The strain along [010] under uniaxial stress is varied until the uniaxial stress of TaNbAsP (Cm) lies within 0.500 GPa of -4.451 GPa. The uniaxial stress is obtained with SevenNet-l3i5 in SevenNet. Only the settings -2.4, -1.2, +1.2 and +2.4 % are available for calculation.

Starting at +1.2 %, the result is 2.244 GPa.

The last result was too high. The relevant physical fact is that more stretching needs more tensile stress. Accordingly, -2.4 % was chosen next. This run gave -4.746 GPa.

At -2.4 %, the result of -4.746 GPa meets the target. This required two runs.